Which share of Cs replaced by Tl gives CsPbBr3 (Pnma) a formation energy of -1.113 eV/atom, within 0.020 eV/atom? Runs with AM05 in SIESTA settle this. Only 0, 25, 50 and 75 % may be used as settings for the runs.

We start at 0 % and obtain -1.488 eV/atom. Since the first run was already at an end of the range and came out too low, all remaining settings lie on one side. 50 % is next and gives -1.241 eV/atom.

A straight line through the last two runs reaches the target at about 76 %. The nearest available setting is 75 %, which gives -1.119 eV/atom. This falls within the tolerance, which ends the search.